# Crystals that contain titanium: selection by mean nearest-neighbour distance

Calculations with MACE-MPA-0 in MACE, made for one candidate at a time, are used to identify which of 16 crystals that contain titanium has a mean nearest-neighbour distance of 2.78 Å, within 0.03 Å. For all candidates, the mean atomic mass is known already, as listed here.

| candidate | mean atomic mass (u) |
|---|---|
| Zr2HfTiO8 (I-4) | 44.7 |
| TiTe (NiAs type) | 87.7 |
| ZrHfTi2O8 (C2/m) | 41.1 |
| SrTiO3 (R3c) | 36.7 |
| La2TiFeO6 (Amm2) | 47.8 |
| Ti6TaWC8 (P2/m) | 46.8 |
| TiMnFe4 (P-6m2) | 54.4 |
| Ti2Co (antifluorite) | 51.6 |
| TiTa2Ru3 (P4/mmm) | 118.8 |
| Ti2Ga (P6_3/mmc) | 55.2 |
| TiGe (zinc blende) | 60.2 |
| TiInF4 (P-43m) | 39.8 |
| TiSbO3 (R3m) | 43.5 |
| LiTi2Te4 (spinel) | 87.6 |
| ZrTiSe4 (P-4m2) | 75.8 |
| SrTiO3 (P4/mbm) | 36.7 |

Previous results show a trend within crystals that contain titanium: a higher mean atomic mass mostly goes with a larger mean nearest-neighbour distance. The search uses this to choose.

The first candidate is Ti6TaWC8, with a calculated mean nearest-neighbour distance of 2.16 Å.

The value is below the target. Moving to a higher mean atomic mass, the search turns to TiTe (87.7 u), which gives 2.80 Å.

With this value inside the tolerance, the search is complete after two runs.